For LaN (rock salt), the share of La replaced by Y giving a mean nearest-neighbour distance of 2.512 Å (within 0.010 Å) is determined by PBE calculations in Quantum ESPRESSO. The available settings are limited to 0, 25, 50, 75 and 100 %.

A first run at 0 % gives 2.655 Å.

With the value of the first run too high at the extreme setting, the search can proceed in one direction only. It continues with 50 %, giving 2.563 Å.

The last two runs, joined by a straight line, point to about 78 %. The nearest setting, 75 %, gives 2.510 Å.

This satisfies the target within tolerance, and the search ends.